Setting the gap between filled and empty levels of In2Si2O7 (C2/m) by variation of share of O replaced by N

A search was made for the share of O replaced by N that brought the gap between filled and empty levels of In2Si2O7 (C2/m) to 4.642 eV, within 0.100 eV, using calculations with HSE06@PBE in GPAW. Structural relaxation had been carried out separately, with PBEsol, prior to these calculations. Only the settings 0, 4.76, 7.14 and 14.29 % were accessible to the calculations.

A first calculation was carried out at 7.14 % and gave 2.318 eV. The value was below the target. To establish the direction of change, a second run was made at 14.29 %, and it gave 2.219 eV. The last step had gone in the wrong direction, so the next run was made on the other side, at 0 %. It gave 4.696 eV. This met the target of 4.642 eV within the tolerance, and no further runs were made.